Which of 11 crystals of three elements has a band gap of 1.620 eV, within 0.080 eV? We calculate the band gap one candidate at a time with PBEsol+D3(BJ) in SIESTA 5.4.2. For each candidate, the mean nearest-neighbour distance is already known from earlier calculations:

```
candidate        mean nearest-neighbour distance (Å)
SiSn3C4 (P-43m)                                 2.02
GaInP2 (P3m1)                                   2.40
SrBi2O6 (P-31m)                                 2.19
ZnCdSe2 (R3m)                                   2.49
AlInP2 (P-4m2)                                  2.41
MgCdS2 (P3m1)                                   2.45
MgZn3Se4 (P3m1)                                 2.45
MgZnO2 (Pmn2_1)                                 1.96
ZnGeAs2 (I-42d)                                 2.43
Bi2Te2S (R-3m)                                  2.99
Hg3TeS2 (P3m1)                                  2.56
```

The search relies on earlier results for crystals of three elements, in which a larger mean nearest-neighbour distance mostly comes with a smaller band gap.

We start with Hg3TeS2, which gives 0.000 eV.

To bring the value up, we take MgZnO2, a crystal with a smaller mean nearest-neighbour distance of 1.96 Å. The result is 1.952 eV.

The linear estimate through the last two points is a mean nearest-neighbour distance of 2.06 Å. The nearest candidate still open is SiSn3C4, with 2.02 Å. The result is 1.651 eV.

With this result the crystal matches 1.620 eV, and the search stops after three runs.